At which pressure does the minimum optical phonon frequency of Ni2HgSi (P4/mmm) reach 77.0 cm⁻¹, within 2.0 cm⁻¹? Calculations with PBE in VASP answer this. Only the settings 0, 4, 8, 12 and 16 GPa are available for calculation.

Starting at 0 GPa, we get 57.3 cm⁻¹. No setting lies past the first one, and that first run gives a value that is too low. The search therefore turns to the remaining side and tries 8 GPa, which produces 76.5 cm⁻¹. That meets the target of 77.0 cm⁻¹ within the tolerance, so no further runs are needed.